Ga2InN3 (Imm2): setting the minimum direct gap by thickness of a film with (010) faces

We want to know at what thickness of a film with (010) faces the minimum direct gap of Ga2InN3 (Imm2) comes to 0.76 eV, give or take 0.02 eV. To find out, we run PBE in VASP. Runs can only be done at the following settings: 5, 10, 15 and 20 Å.

We start at 20 Å and get 0.72 eV. The first run, at the outermost setting, gave a value that is too low. With that, the search can only move in one direction. Next comes 15 Å, with a result of 0.76 eV. This is within the tolerance of the target, so the search stops here.